Locating a prescribed formation energy within crystals that contain zirconium

This section searches 9 crystals that contain zirconium for a formation energy of −0.4491 eV/atom, with a tolerance of 0.1000 eV/atom. The calculations use PBEsol in GPAW and proceed candidate by candidate. The following table gives the volume per atom of the candidates. The values come from earlier calculations.

```
candidate    structure  volume per atom (Å³)
ZrVSe4          P4/mmm                21.140
ZrSi2GeO8         Imm2                 9.552
Zr2HfSnO8         C222                14.015
ZrSi5Ge3C3          Pm                15.330
ZrHfRe4         P6_3mc                16.957
Zr2Si4Ge3C3       P3m1                17.429
BaZr2PbO6           Cm                14.504
ZrHfSi2O8        I-4m2                10.891
ZrIrMo2Si4          Pm                14.667
```

For crystals that contain zirconium, previous results link the two properties. A larger volume per atom usually comes with a higher formation energy. This guides the choice.

We begin with ZrSi2GeO8, which gives −2.5354 eV/atom. The next candidate, ZrIrMo2Si4, has a larger volume per atom of 14.667 Å³, since the last result was too low. It gives −0.4399 eV/atom. This value is close enough to the target of −0.4491 eV/atom. The search among the crystals ends here.